Reaching a set minimum direct gap in AlGa4P5 (Imm2) by adjusting the biaxial strain in the (010) plane

This section searches for the biaxial strain in the (010) plane at which AlGa4P5 (Imm2) has a minimum direct gap of 1.71 eV, within 0.01 eV. The runs use PBE in VASP. The data set covers -1.5, -1, -0.5 and 0 % and no intermediate settings.

Starting at 0 % gives a value of 1.77 eV. A first run at the edge of the range gave a value that was too high. Because settings remain on one side only, -1 % is tried next. It gives 1.62 eV.

A linear estimate from the previous two runs gives about -0.40 %. Next comes -0.5 %, the nearest available setting, with 1.70 eV. That result is close enough to 1.71 eV, and the search stops after three runs.